Selection of crystals of space group Cmmm that contain oxygen by transverse speed of sound

The task is to identify which of 12 crystals of space group Cmmm that contain oxygen has a transverse speed of sound of 3.2 km/s, within 0.1 km/s. The transverse speed of sound is calculated for one candidate at a time with MACE-MPA-0 in MACE. Earlier calculations provide the volume per atom for each candidate. These values are given in the following table.

```
candidate	volume per atom (Å³)
TaNb3O8	12.2
ScSbO4	12.3
ScAsO4	11.0
Si2GeSnO8	9.5
HfSiSn2O8	11.4
Bi4TeSeO4	19.8
GeTeO4	12.3
Ba2CaNb3O9	13.9
Pt2PbO3	16.0
Y4TeSeO4	18.6
ScPO4	9.7
Mg3ZnO4	9.8
```

For crystals of space group Cmmm that contain oxygen, earlier results indicate that the transverse speed of sound is mostly lower where the volume per atom is larger. This trend is used to select the next candidate. Starting with Mg3ZnO4, the calculation yields a transverse speed of sound of 4.7 km/s. The result lies above the target, so ScSbO4 is taken next because of its larger volume per atom of 12.3 Å³. It gives 4.0 km/s. A straight line through the last two results puts the target at a volume per atom of about 15.2 Å³. Of the remaining candidates, Pt2PbO3 comes nearest (16.0 Å³), and it gives 1.5 km/s. Drawing a straight line through the two most recent results gives a volume per atom of roughly 13.5 Å³. Among those left, Ba2CaNb3O9 (13.9 Å³) is nearest and yields 3.2 km/s. This is the crystal that was sought, and the search ends.